# Maximum zone-centre phonon frequency without LO shift among crystals that contain selenium

This section looks for a maximum zone-centre phonon frequency without LO shift of 240.63 cm⁻¹, to within 10.00 cm⁻¹, among 11 crystals that contain selenium. The maximum zone-centre phonon frequency without LO shift of each candidate is computed separately with PET-OMat-S+D3(BJ) in UPET.

The following table gives each candidate with its volume per atom, taken from earlier calculations.

<table>
<tr><th>candidate</th><th>volume per atom (Å³)</th></tr>
<tr><td>Sn2Se3S (Pc)</td><td>25.026</td></tr>
<tr><td>Sn4SeS7 (P3m1)</td><td>23.062</td></tr>
<tr><td>ZnCdSeS (P3m1)</td><td>23.911</td></tr>
<tr><td>Al4SeS3 (P3m1)</td><td>22.173</td></tr>
<tr><td>ZrTiSe2S2 (P3m1)</td><td>21.337</td></tr>
<tr><td>BeCd5SeS5 (Cm)</td><td>23.518</td></tr>
<tr><td>ZnSnSe2 (R3m)</td><td>26.856</td></tr>
<tr><td>Bi4Se5S (C2/m)</td><td>27.807</td></tr>
<tr><td>HfPtSe2S2 (Pm)</td><td>21.129</td></tr>
<tr><td>GaInSe2 (P6_3mc)</td><td>26.959</td></tr>
<tr><td>In8Se5S3 (Pm)</td><td>28.323</td></tr>
</table>

The choice is guided by earlier results for crystals that contain selenium, in which a larger volume per atom mostly coincides with a lower maximum zone-centre phonon frequency without LO shift.

1. The first candidate is Sn4SeS7, with a maximum zone-centre phonon frequency without LO shift of 350.45 cm⁻¹.
2. Above the target, the search moves to a larger volume per atom and takes ZnSnSe2 (26.856 Å³). This gives 238.34 cm⁻¹.

This crystal satisfies the tolerance and is the one looked for, and the search concludes after two runs.